This search looks for the biaxial strain in the (001) plane that gives HfSnPb2O6 (P4mm) a strain normal to the plane of -0.722 % ± 0.080 %. The runs are made with PBEsol in VASP. Runs are possible only at -1, -0.5, +0.5 and +1 %.

The search starts at -1 %. The result is 0.876 %. So far the value is too high. It is known that a crystal that is stretched in a plane usually gets thinner across it. This points to +0.5 % as the next setting. The result is -0.374 %. A straight line through the last two runs reaches the target near +0.92 %. The nearest available setting is +1 %, which gives -0.713 %. The result is close enough to the target. No further runs are needed.

The runs, in the order in which they were made, are as follows.

| strain (%) | normal strain (%) |
|---|---|
| -1 | 0.876 |
| 0.5 | -0.374 |
| 1 | -0.713 |